**Which pressure gives Ti4Co7Ge6 (Im-3m) the wanted mean nearest-neighbour distance**

Question: which pressure brings the mean nearest-neighbour distance of Ti4Co7Ge6 (Im-3m) to 2.439 Å, within 0.001 Å? Method: PET-OMat-S in UPET. Calculations can be run at 0, 1.5, 3, 4.5 and 6 GPa and at no other settings.

At 0 GPa, the first result is 2.467 Å. A value that is too high calls for a change of setting. It is known that pressure usually brings the atoms closer together. This points to 1.5 GPa. With 1.5 GPa, the value is 2.460 Å. The last two points, joined by a straight line, meet the target at about 6.0 GPa. The closest setting on offer is 6 GPa. There the value is 2.439 Å. The result meets the target within the tolerance. No further runs are needed.